The target is a mean nearest-neighbour distance of 1.899 Å for VAl3O6 (R3), within 0.002 Å. The corresponding biaxial strain in the (0001) plane is located by a sequence of PBE calculations in VASP 6.6.1. Within the present scheme, calculations are possible exclusively at -2, -1, 0, +1 and +2 %.

The search begins at 0 %, where the value is 1.887 Å.
The current value is too low. It is known that stretching a crystal usually moves its atoms apart. The search therefore moves to +1 %, which yields 1.898 Å.
This value meets the target of 1.899 Å within the tolerance, and no further run is needed.